This section determines the biaxial strain in the (001) plane at which ScHf2Nb (Pmm2) attains a volume per atom of 20.793 Å³, with a tolerance of 0.040 Å³. All runs use MS2 in VASP 6.6.1. Calculations can be run only at the settings -3, -2, -1 and 0 %.

A first calculation at 0 % gives 21.089 Å³. At this stage the value is too high. Because stretching a crystal usually gives it more volume, the search moves to -2 %. The result is 20.673 Å³. A linear estimate from the last two runs puts the target near -1.4 %. We run at -1 %, the closest available setting, and obtain 20.870 Å³. No available setting meets the target of 20.793 Å³. The two neighbouring settings -2 % and -1 % give results on either side of it. Both miss the tolerance. The nearest result is that of -1 %, which gives 20.870 Å³. Linear interpolation places the target at about -1.4 %.